# Crystals of space group I4_1/amd screened for density

The target is a density of 4.5 g/cm³, within 0.3 g/cm³. The candidates are 11 crystals of space group I4_1/amd. They are calculated one after the other with PBEsol in VASP 6.6.1. The following table gives the mean atomic mass, known in advance, for all candidates:

```
candidate  mean atomic mass (u)
YInN2                      57.9
Pb                        207.2
MoO2                       42.6
TaBiO4                     75.7
Bi2Se                     165.6
ZnCu2O4                    36.6
SrCl2                      52.8
CaMoO4                     33.3
Bi                        209.0
Si2C                       22.7
CdNi2O4                    42.0
```

Earlier results for crystals of space group I4_1/amd show that a higher mean atomic mass mostly goes with a higher density. This guides the choice among these candidates. We start with Bi, which gives 10.7 g/cm³. The result is above the target, so we pick a crystal with a lower mean atomic mass. This is YInN2, with 57.9 u. It yields 7.1 g/cm³. Too high. Next comes Si2C, whose mean atomic mass is lower at 22.7 u. Its result is 2.9 g/cm³. Drawing a straight line through the last two points gives a mean atomic mass near 36.1 u. ZnCu2O4, at 36.6 u, is the nearest remaining choice. It yields 5.6 g/cm³. A straight line through the last two results puts the target at a mean atomic mass of about 30.9 u. Of the remaining candidates, CaMoO4 comes nearest, at 33.3 u. It gives 3.7 g/cm³. The range from 33.3 u to 36.6 u is where the wanted mean atomic mass should lie. That range follows from the results so far and the rule that guided the search. It contains no untried candidate. The closest result was 3.7 g/cm³, for CaMoO4. The search ends here without a match.